For GeO2 (P3_121), we looked for the share of O replaced by Se at which the maximum zone-centre vibration frequency was 818.61 cm⁻¹, give or take 10.00 cm⁻¹. We ran HSE06 in the unnamed plane-wave code at one setting after another. We could only run calculations at 0, 66.7, 83.3 and 100 %, so we limited the search to these settings.

We started at 83.3 % and got 786.41 cm⁻¹.

The value was below the target, but a single run did not show the direction to move in. We tried 66.7 % next and got 814.21 cm⁻¹.

This met the target of 818.61 cm⁻¹ within the tolerance, so we stopped.